This search looked among 12 crystals that contain tellurium for one with a Young's modulus of 41.80 GPa, within 1.00 GPa. Candidates were calculated one after another using Stillinger-Weber in LAMMPS 22 Jul 2025. The table below lists the mean nearest-neighbour distance of the candidates, taken from earlier calculations.

```
candidate             mean nearest-neighbour distance (Å)
Cd2Hg2TeS3 (P3m1)                                   2.557
Hg5Te4S (R3m)                                       2.712
Zn4HgTe5 (R3m)                                      2.652
Cd3Hg3TeSe2S3 (P31m)                                2.568
CdTe (P3_121)                                       2.891
Hg5TeS4 (I-4m2)                                     2.565
Cd8TeSe4S3 (P3m1)                                   2.579
Zn6Te5Se (P-4m2)                                    2.600
Zn2Hg2Te2SeS (Pmm2)                                 2.517
Hg5TeSe2S2 (I-4m2)                                  2.605
Zn3HgTe3S (P3m1)                                    2.552
Zn4Hg4Te5S3 (P3m1)                                  2.551
```

The choice of the next candidate was guided by earlier results for crystals that contain tellurium: in these, a larger mean nearest-neighbour distance was mostly found together with a lower Young's modulus.

The search began with CdTe, whose Young's modulus came out as 16.62 GPa. The result was below the target, and the next candidate was chosen with a smaller mean nearest-neighbour distance. This was Hg5Te4S (2.712 Å), which gave 41.79 GPa. The search ended here, since this crystal was the one being looked for.